# Which share of S replaced by Se gives HgS (zinc blende) the wanted transverse speed of sound

I search for the share of S replaced by Se at which the transverse speed of sound of HgS (zinc blende) comes to 1.39 km/s, accepting a deviation of 0.01 km/s. Each run is a PBEsol calculation in VASP. For the calculations, I am limited to 0, 25, 50, 75 and 100 %.

A first run at 75 % yields 1.34 km/s.

The result falls short of the target. I do not yet know the direction, so I try 25 % next, giving 1.39 km/s.

Answer: 25 %. The value there, 1.39 km/s, meets the target after two runs.